We searched 11 crystals of space group I4/mmm for one with a transverse speed of sound of 4.4 km/s, within 0.1 km/s, calculating the transverse speed of sound of each candidate in turn with PBE in VASP 6.6.1.

The table below gives the volume per atom for each candidate, taken from calculations made earlier.

```
candidate	volume per atom (Å³)
Ba2ZrO4	17.38
Pb5Te4S	33.87
Ba2HfO4	17.09
Sr4P2O	26.79
CsK3I2Br2	46.69
CsRb3I2Br2	50.57
TiNb2N3	10.42
Ba2TiO4	15.79
Sr4As2O	28.03
WSi2	13.68
BaLi2Se2	23.28
```

Among crystals of space group I4/mmm, earlier results indicated that the transverse speed of sound was mostly lower where the volume per atom was larger. The search was guided by this.

1. The first candidate was Ba2HfO4, whose transverse speed of sound came out at 2.9 km/s.
2. With the result too low, we chose TiNb2N3, whose volume per atom of 10.42 Å³ was smaller. Its calculation gave 4.6 km/s.
3. A straight line through the last two results put the target at a volume per atom of about 11.20 Å³. Of the candidates left, WSi2 came nearest, at 13.68 Å³, and it gave 4.4 km/s.

This was the crystal we had been looking for, and the search ended there.